The task is to find the biaxial strain in the (010) plane that gives Ti2Ni2SiGe (P2_1/m) an in-plane stress of −1.416 GPa within 0.300 GPa. Each run is an LDA calculation in CP2K 2026.2. Only -1, -0.5, +0.5 and +1 % are available as settings for the runs.

The first run, at +1 %, gives 2.945 GPa.

So far the value is too high. The next setting follows from the fact that more stretching needs more tensile stress, which points to −0.5 %. Its result is −1.560 GPa.

That is within the tolerance, so the search stops here.